## Setting the thickness of a film with (10-10) faces to obtain a target mean nearest-neighbour distance for MgTe (NiAs type)

In this exercise we ask at which thickness of a film with (10-10) faces the mean nearest-neighbour distance of MgTe (NiAs type) reaches 2.9522 Å, within 0.0009 Å. We answer the question with PBE calculations in VASP 6.6.1. The calculations in this exercise can only be run at the following settings: 7.3, 11, 14.7 and 18.3 Å.

Our first run is at 14.7 Å, and it comes out at 2.9453 Å. This is too low, and from a single run we cannot tell which way to go, so we make a second run at 11 Å. It gives 2.9419 Å.

The last step went the wrong way, so we try 18.3 Å, on the other side, which gives 2.9519 Å. The value 2.9519 Å at 18.3 Å meets the target, so we stop here, having made three runs.